We determine the share of Cd replaced by Mg for which the volume per atom of CdO (zinc blende) comes to 13.7 Å³, within 0.2 Å³, by a sequence of calculations with SevenNet-l3i5+D3(BJ) in SevenNet. At settings other than 0, 25, 50, 75 and 100 %, no runs could be done.

The calculation at 0 % serves as a starting point and gives 16.8 Å³.

The first run was made at one end of the available range of settings, and its value was too high. Only settings on one side therefore remain, and the next run, at 25 %, gives 15.4 Å³.

By a linear estimate based on the last two runs, the target lies at about 55 %. The next run is therefore at 50 %, with the result 14.2 Å³.

Since the result moved toward the target without reaching it, the next run is made further on, at 75 %. It yields 13.0 Å³.

The search ends without a setting that satisfies the tolerance. The results for 50 % and 75 %, which are neighbours in the available range, enclose the target of 13.7 Å³. The closer one belongs to 50 % and equals 14.2 Å³. The linear estimate for the target is 60 %.